For LaZnSbS (P4/nmm), we look for the biaxial strain in the (100) plane at which the density comes to 5.88 g/cm³, within 0.01 g/cm³. Each run is a calculation with r2SCAN in the unnamed plane-wave code. Calculations are available only at the following settings: -4.5, -3, -1.5 and 0 %.

Our starting point is 0 %, which gives 5.80 g/cm³.
The value so far is too low. Since stretching a crystal usually lowers its density, the next setting should lie on the side this indicates, so we try −1.5 %. It gives 5.88 g/cm³.
With this, the target of 5.88 g/cm³ is met within the tolerance, and the search is complete.